## Which share of Pb replaced by Sn gives HgPb3Te3Se (Amm2) the density we want

At what share of Pb replaced by Sn does the density of HgPb3Te3Se (Amm2) come to 8.868 g/cm³ (within 0.070 g/cm³)? To find out, we ran LDA calculations in SIESTA. The available settings are 0, 33.3, 66.7 and 100 %, and no others can be run.

The first result, at 100 %, is 7.396 g/cm³. The first run already used the setting at one end of the range, and the result came out too low. That leaves only the settings on one side, so the next run uses 33.3 %, which gives 8.410 g/cm³. A linear estimate from the last two runs gives about 3 %. The nearest setting we can use is 0 %, and it gives 8.847 g/cm³. This is close enough to the target of 8.868 g/cm³, which ends the search after three runs.